### Finding the share of As replaced by P that gives GaAs (zinc blende) the wanted Young's modulus

The question here is at which share of As replaced by P the Young's modulus of GaAs (zinc blende) reaches 131.32 GPa, within 1.00 GPa. I answer it with calculations using PBEsol in VASP. The setup allows runs at 0, 25, 50, 75 and 100 %, with no settings in between or beyond these.

The run at 50 % comes out at 119.55 GPa. That is lower than wanted. A second run at 100 %, to find the direction, gives 131.95 GPa. This meets the target of 131.32 GPa within the tolerance, which ends the search.